The question here is at which strain along [001] under uniaxial stress the volume per atom of MgTa2O6 (P4_2/mnm) reaches 11.42 Å³, within 0.01 Å³, and we answer it with PET-MAD-S 1.6 calculations in UPET. Keep in mind, though, that runs are possible at 0, +1.2, +2.4 and +3.6 % and nowhere in between.

First we try 0 %. That gives 11.37 Å³. The value so far is too low, and since stretching a crystal usually gives it more volume, the next setting to try is +1.2 %, which gives 11.42 Å³. That is close enough, and with two runs made the search is finished.